At which strain along [11-20] under uniaxial stress does the volume per atom of NaTiSnBiO6 (R3) come to 12.557 Å³, within 0.005 Å³? This was determined from PET-OMat-S calculations in UPET 0.3.1. Runs can only be performed at the following settings: -3, -2, -1 and 0 %.

Starting at 0 %, the result is 12.659 Å³. The value so far is too high. Since stretching a crystal usually gives it more volume, the next run uses -2 %, which gives 12.584 Å³. A linear estimate from the last two runs puts the target at about -2.7 %. The closest setting available, -3 %, was used and gives 12.559 Å³. The target of 12.557 Å³ is thus met within tolerance, and the search stops here.